This search looks for the biaxial strain in the (0001) plane at which the maximum zone-centre phonon frequency without LO shift of Lu2O3 (P-3m1) comes to 531.91 cm⁻¹, within 2.00 cm⁻¹, using PBEsol in VASP 6.6.1. Our setup supports runs at -1.5, -0.75, 0, +0.75 and +1.5 % only.

The first run, at −0.75 %, gives 542.50 cm⁻¹.

To find the direction after a result above the target, we run at 0 % and obtain 532.15 cm⁻¹. The run at 0 % gives 532.15 cm⁻¹, which meets the target of 531.91 cm⁻¹. The search takes two runs.